Question: at which strain along [001] under uniaxial stress does the mean nearest-neighbour distance of Pd2SiGe (Pmn2_1) reach 2.4684 Å, within 0.0004 Å? Calculations with PBEsol in GPAW answer it. Runs can be made only at -0.75, 0, +0.75 and +1.5 %. Settings in between cannot be run.

The search begins at 0 %, with a result of 2.4620 Å. Because stretching a crystal usually moves its atoms apart and the current value is too low, the next setting to try is +0.75 %. This yields 2.4640 Å. Right direction, too short a step. So +1.5 % is next. Result: 2.4684 Å. That meets the tolerance, and the search stops after three runs.

For reference, all runs are shown below in order of execution.

| strain (%) | mean nearest-neighbour distance (Å) |
|---|---|
| 0 | 2.4620 |
| 0.75 | 2.4640 |
| 1.5 | 2.4684 |